**Finding the biaxial strain in the (11-20) plane that sets the maximum zone-centre phonon frequency without LO shift of Ga2InP3 (P3m1)**

The target is a maximum zone-centre phonon frequency without LO shift of 385 cm⁻¹ for Ga2InP3 (P3m1), within 1 cm⁻¹. The setting to vary is the biaxial strain in the (11-20) plane. Each run uses PBE in the unnamed code. The choice of setting is limited to -3.6, -2.4, -1.2 and 0 %.

Start at 0 %. The result is 357 cm⁻¹. Run one used an end setting and came out too low. That leaves settings on one side only. Next is -2.4 %, which gives 376 cm⁻¹.

A linear estimate from the last two runs gives about -3.5 %. The closest setting we can use is -3.6 %. The result is 385 cm⁻¹. The value lies within the tolerance, so we stop.